For Sr2RuO4 (I4/mmm), we look for the biaxial strain in the (001) plane that gives an in-plane stress of -1.53 GPa within 0.30 GPa, using MACE-MPA-0 calculations in MACE. Runs are possible only at -1.6, -0.8, +0.8 and +1.6 %, and the search therefore stays within this set.

The first run, at -1.6 %, gives -3.51 GPa. So far the value is too low. We know that more stretching needs more tensile stress. The next run therefore uses +0.8 % and returns 1.29 GPa. A linear estimate from the last two runs places the target near -0.61 %. We run at -0.8 %, the closest setting available, and obtain -1.57 GPa. The result meets the target of -1.53 GPa within the tolerance, so the search stops here.